## Finding a crystal with a chosen band gap among crystals of three elements

The task is to find, among 8 crystals of three elements, a crystal with a band gap of 1.713 eV give or take 0.070 eV. We work through the candidates one by one, using LDA in PySCF 2.15.1. The atomic positions and cell shapes were relaxed in advance, using PBEsol. The following table gives the known mean atomic mass for every candidate.

```json
[
  {"candidate": "Sc2InN3 (P-3m1)", "mean atomic mass (u)": 41.13},
  {"candidate": "ScPtSb (half-Heusler)", "mean atomic mass (u)": 120.60},
  {"candidate": "K2TiCl6 (Fm-3m)", "mean atomic mass (u)": 37.64},
  {"candidate": "Si3GeC4 (P-43m)", "mean atomic mass (u)": 25.62},
  {"candidate": "CsSnBr3 (cubic perovskite)", "mean atomic mass (u)": 98.27},
  {"candidate": "In3As2P (C222_1)", "mean atomic mass (u)": 87.55},
  {"candidate": "AlInP2 (P-4m2)", "mean atomic mass (u)": 50.94},
  {"candidate": "Cd2AsBr (P3m1)", "mean atomic mass (u)": 94.91}
]
```

For crystals of three elements, earlier results point to an opposite trend: a higher mean atomic mass mostly means a smaller band gap. That trend guides our choice.

First up is Sc2InN3. Its band gap is 0.916 eV. We are too low, which points to a crystal with a lower mean atomic mass. With 25.62 u, Si3GeC4 fits, and it gives 1.738 eV. This crystal matches the target of 1.713 eV, so the search ends after two runs.